At what biaxial strain in the (100) plane does the maximum atomic spin moment of Mn6GaAuC2 (P4/mmm) reach 2.986 μB, within 0.004 μB? Calculations with r2SCAN in the unnamed code answer the question. The crystal structures were relaxed beforehand with PBE. Runs were possible at a fixed set of values, namely -0.5, 0, +0.5 and +1 %.

We start at 0 %. The result is 3.013 μB.
The value is too high. One run cannot tell us the direction, so we try +1 % next. The result is 3.070 μB.
A straight line through the last two runs reaches the target at about -0.47 %. The nearest available setting is -0.5 %, which gives 2.985 μB.
It lies within the tolerance of the target. No further run is needed.